Among 16 crystals of space group P3m1, one with a density of 3.971 g/cm³, within 0.200 g/cm³, was sought. Each candidate was calculated in turn with MACE-MPA-0 in MACE 0.3.16. For all candidates the mean atomic mass was known in advance:

| candidate | mean atomic mass (u) |
|---|---|
| CoNi2Pd | 71 |
| GaBSbAs | 69 |
| ScCuS2 | 43 |
| MnMoAsP | 64 |
| Ba2SeO | 92 |
| YCuTeO | 74 |
| InNiCu | 79 |
| Ga2In2AsN3 | 61 |
| TaNbC | 95 |
| Mn2TeSe | 79 |
| CaGeCO | 35 |
| Al6AsP2N3 | 28 |
| SiGe7 | 67 |
| Mg3HgTe2SeS | 80 |
| VSi3C4 | 23 |
| Ti3Ta3C4 | 73 |

Previous results for crystals of space group P3m1 indicated that the density mostly rose with the mean atomic mass, those with a higher mean atomic mass having a higher density. The search followed this.

First, YCuTeO was calculated: 5.734 g/cm³.

The value was above the target. A lower mean atomic mass was needed, and Ga2In2AsN3, at 61 u, gave 6.095 g/cm³.

With Ga2In2AsN3, the result moved away from the target despite its mean atomic mass. The rule of thumb did not hold here, and the search went on. Being too high, the result pointed to a lower mean atomic mass. ScCuS2 (43 u) was calculated next and gave 3.900 g/cm³.

This crystal met the target within the tolerance, so the search ended here.